At which share of Ta replaced by Nb does the band gap of Ta2O5 (Pbam) reach 2.51 eV, within 0.02 eV? PBEsol calculations in CP2K answer this. Calculations are available only at the following settings: 0, 25, 50, 75 and 100 %.

Starting at 25 %, the value comes out as 2.73 eV. This is too high, and one run does not show which way to go. A second run at 0 % gives 2.90 eV. By a linear estimate, the target lies at about 57 %. The next run uses the nearest available setting, 50 %, and gives 2.61 eV. A straight line through the last two runs reaches the target at about 67 %. The nearest available setting, 75 %, gives 2.50 eV. With this value inside the tolerance, the search is complete after four runs.